This section determines, by PBEsol calculations in Quantum ESPRESSO 7.5, the share of Ni replaced by Pt for which the lattice parameter a of FeNi3 (Cu3Au type) is 3.8086 Å, within 0.0200 Å. Results may be obtained at 0, 33.3, 83.3 and 100 %, but not at intermediate or other settings.

The first run, at 100 %, gives 3.8546 Å. At the limit of the range the value obtained was higher than required. The search therefore moves inward to 83.3 %, for which the calculation gives 3.8074 Å. This satisfies the tolerance. In total the search comprised two runs. Interpolation between the runs places exactly 3.8086 Å at about 83.7 %.